Which of 15 crystals of space group Cm has a transverse speed of sound of 2.891 km/s, within 0.090 km/s? We calculate the transverse speed of sound for one candidate at a time, with PET-OMAD-S in UPET.

The volume per atom of each candidate is known from earlier calculations:

```
candidate      volume per atom (Å³)
Ba2Mg4BiAs3                  28.182
Zn3CdS4                      20.537
Si7Ge3C4                     14.018
Ge9Pb                        24.381
AlGaIn2P4                    22.686
Al4Ga3InAs2P6                21.522
Ti5SeS3                      16.318
Si3Ge5SnPb                   24.292
Si4Ge5Sn                     22.465
Mg3CdTe4                     33.567
AlGaIn2As3P                  24.700
AlGaIn4As2P4                 24.457
AlGa3Te2S4                   25.075
Y2Sc3InN6                    12.459
Al3Ga3InN7                   11.504
```

Among crystals of space group Cm, a larger volume per atom has mostly gone with a lower transverse speed of sound in earlier results, and the choice follows this.

The first calculation, for Si7Ge3C4, gives 4.487 km/s. Above target. The next candidate, AlGa3Te2S4, has a larger volume per atom of 25.075 Å³ and gives 2.172 km/s. A straight line through the last two results meets the target at a volume per atom of about 21.641 Å³, so we calculate Al4Ga3InAs2P6, the nearest remaining at 21.522 Å³, and get 3.222 km/s. Linear estimate from the last two results: volume per atom about 22.642 Å³. Nearest remaining: AlGaIn2P4, with 22.686 Å³, giving 2.918 km/s. The target of 2.891 km/s is met, and the search ends with this crystal.